Aim: a crystal among 9 films that contain carbon with an ionisation energy of 5.3 eV, within 0.1 eV. Method: r2SCAN in the unnamed code, one candidate at a time.

Known values of the band gap, from earlier calculations, for each candidate:

```
candidate	crystal structure	film	band gap (eV)
Si3Ge4C(11-20)	R3m	3.7 Å	0.80
TiSiC2(11-20)	P3m1	8.0 Å	0.88
SiC(10-10)	P6_3mc	8.0 Å, H-capped	3.14
MgCN2(11-20)	P6_3/mmc	8.1 Å	3.64
K2PtC2(11-20)	P-3m1	7.6 Å	0.47
GeSn5C4(11-20)	R3m	3.7 Å	0.89
Zr2TaSiC4(11-20)	P3m1	6.8 Å	0.22
KCSN(010)	Pbcm	13.1 Å	4.64
K4HfCS6(010)	Imm2	5.7 Å	2.19
```

I guide the choice by a trend seen in earlier results for films that contain carbon: those with a larger band gap mostly have a higher ionisation energy. For the first candidate, K4HfCS6(010), the result is 4.2 eV. The value is below the target. I move to MgCN2(11-20), whose band gap is larger (3.64 eV), and obtain 5.3 eV. This crystal is the one I was looking for, so the search ends here.